# Search for a target mean nearest-neighbour distance among crystals that contain nitrogen

The aim is a crystal among 9 crystals that contain nitrogen whose mean nearest-neighbour distance is 2.34 Å, within 0.02 Å. The mean nearest-neighbour distance is obtained with MACE-MPA-0 in MACE for one candidate after another. Known values of the mean atomic mass for all candidates are given below.

<table>
<tr><th>candidate</th><th>mean atomic mass (u)</th></tr>
<tr><td>AlIn2N3 (P6_3mc)</td><td>49.8</td></tr>
<tr><td>HfCrN2 (P4/mmm)</td><td>64.6</td></tr>
<tr><td>Ti2CN4 (P-3m1)</td><td>23.4</td></tr>
<tr><td>YSc2In2N5 (Immm)</td><td>47.8</td></tr>
<tr><td>In3AsPN (Pm)</td><td>77.4</td></tr>
<tr><td>MoSnBr2N2 (P-6m2)</td><td>67.1</td></tr>
<tr><td>TiZnN2 (I-42d)</td><td>35.3</td></tr>
<tr><td>CdSiN2 (P3m1)</td><td>42.1</td></tr>
<tr><td>Y2Sc2InN5 (R3m)</td><td>45.3</td></tr>
</table>

Earlier results for crystals that contain nitrogen show that those with a higher mean atomic mass mostly have a larger mean nearest-neighbour distance. This trend guided the choice of candidates.

1. YSc2In2N5 comes first and gives a mean nearest-neighbour distance of 2.29 Å.
2. Too low, so the search moves to a higher mean atomic mass. AlIn2N3, with 49.8 u, gives 2.03 Å.
3. With AlIn2N3, the result moves the wrong way despite the rule of thumb, so the mean atomic mass does not explain everything. The search proceeds. With the value too low, the next candidate is MoSnBr2N2, with a higher mean atomic mass (67.1 u). It yields 2.34 Å.

The crystal matches the target of 2.34 Å. The search ends after three runs.